### Films that contain bismuth screened for ionisation energy

Which of 13 films that contain bismuth has an ionisation energy of 5.56 eV, within 0.10 eV? The ionisation energy is calculated with PBEsol in Quantum ESPRESSO 7.5, one candidate at a time.

For each candidate, the mean nearest-neighbour distance is known from earlier calculations:

| candidate | crystal structure | film | mean nearest-neighbour distance (Å) |
|---|---|---|---|
| Bi2O3(001) | Pccn | 8.4 Å | 2.1080 |
| LiBiO3(11-20) | R-3c | 10.8 Å | 1.9531 |
| AuBiO3(010) | Ama2 | 6.6 Å | 2.0078 |
| Bi2SO2(101) | I4/mmm | 7.3 Å | 2.2943 |
| Na3Bi(0001) | P6_3/mmc | 4.8 Å | 3.1013 |
| Sr2Bi(100) | I4/mmm | 5.0 Å | 3.3148 |
| La2BiN(100) | P4/nmm | 9.5 Å | 2.5122 |
| Bi2TeO2(101) | I4/mmm | 11.3 Å | 2.4120 |
| BiP(11-20) | R3m | 10.2 Å | 2.6362 |
| GaInBi2(11-20) | P3m1 | 9.2 Å | 2.7723 |
| MgTiBi2O6(11-20) | R-3 | 8.5 Å | 2.0004 |
| AgBiO2(010) | C2/m | 5.3 Å | 2.0584 |
| Bi2SeO2(101) | I4/mmm | 7.4 Å | 2.3201 |

For films that contain bismuth, earlier results indicate that the ionisation energy is mostly lower where the mean nearest-neighbour distance is larger. The choice of candidates follows this trend.

The search begins with La2BiN(100), which gives 2.96 eV. Since the value is below the target, the next candidate has a smaller mean nearest-neighbour distance: MgTiBi2O6(11-20) at 2.0004 Å, giving 5.59 eV. This crystal fits the requirement within the tolerance, which completes the search after two runs.